The task is to find, among 15 crystals that contain aluminium, one with an elastic constant C11 of 138 GPa to within 10 GPa. Candidates are calculated one by one with PBE in VASP. For each candidate, the volume per atom has already been calculated. The values are as follows.

| candidate | volume per atom (Å³) |
|---|---|
| Al3SbP2 (P3m1) | 23.714 |
| TiAl3 (I4/mmm) | 15.926 |
| AlGaIn2O6 (P-6m2) | 11.634 |
| AlBPN (P3m1) | 11.623 |
| ScAlIn2O6 (P-6m2) | 12.271 |
| Al2Ga2SbAs3 (R3m) | 25.265 |
| AlNiAgPt (P4mm) | 14.455 |
| Al2CoCu (P4/mmm) | 12.502 |
| LaAlO3 (cubic perovskite) | 11.067 |
| Al2InAs3 (P3m1) | 25.440 |
| Al2GaInO6 (R3) | 10.127 |
| Al2GaInN4 (P-42m) | 12.140 |
| AlCo2Mo (P4/mmm) | 12.241 |
| GaAlAs2 (R3m) | 23.666 |
| CaZrAl2O6 (P4/mmm) | 9.994 |

In earlier results for crystals that contain aluminium, those with a larger volume per atom have mostly shown a lower elastic constant C11. The search makes use of this. The search begins with ScAlIn2O6, which gives 255 GPa. The result exceeds the target. The next candidate is therefore TiAl3, whose volume per atom is larger at 15.926 Å³, and it yields 193 GPa. The value lies above the target, so GaAlAs2, whose volume per atom of 23.666 Å³ is larger, is calculated next, giving 125 GPa. The volume per atom of the wanted crystal should lie between 15.926 Å³ and 23.666 Å³, on the evidence of the results so far and the rule behind the search. No untried candidate is to be found there, so the search stopped after three runs. The nearest result was 125 GPa, for GaAlAs2.